**Identifying a crystal with a prescribed volume per atom among crystals that contain iron**

We searched among 16 crystals that contain iron for one with a volume per atom of 22.73 Å³, within 0.50 Å³, calculating the volume per atom with PBE in VASP for one candidate at a time.

For all candidates, the mean atomic mass is available in advance and is summarized below.

| candidate | mean atomic mass (u) |
|---|---|
| Rb5FeP2 (P6_3/mmc) | 68 |
| VZn12Fe (Cmmm) | 64 |
| Er2Al9Fe3 (Cmcm) | 53 |
| DyFe2SiC (Cmcm) | 63 |
| FeCo7 (Pmm2) | 59 |
| Ca2LiFe2 (C2/c) | 40 |
| FeNiO2 (C2/m) | 37 |
| InFeAsS (P4/nmm) | 69 |
| Sm2Fe5Ni12 (R-3m) | 68 |
| Fe2SeI2O (P4mm) | 77 |
| FeWP8 (P-31c) | 49 |
| Ga3Fe5Sn2 (Cmcm) | 73 |
| CaCdFe4O8 (R3m) | 36 |
| FeSe (rock salt) | 67 |
| FeNi (P3m1) | 57 |
| Al2Fe (I4/mmm) | 37 |

Earlier results for crystals that contain iron link a higher mean atomic mass to a larger volume per atom in most cases, and this tendency served as a guide in choosing among them.

The first candidate, FeWP8, gives a volume per atom of 14.51 Å³.

This is below the target, so we turned to a crystal with a higher mean atomic mass, namely FeSe (67 u), which gives 17.13 Å³.

The value falls short of the target, and we therefore selected Fe2SeI2O, whose mean atomic mass of 77 u is higher. Its calculation gives 22.58 Å³.

Its value matches the target of 22.73 Å³ within the tolerance, so this is the crystal that was sought.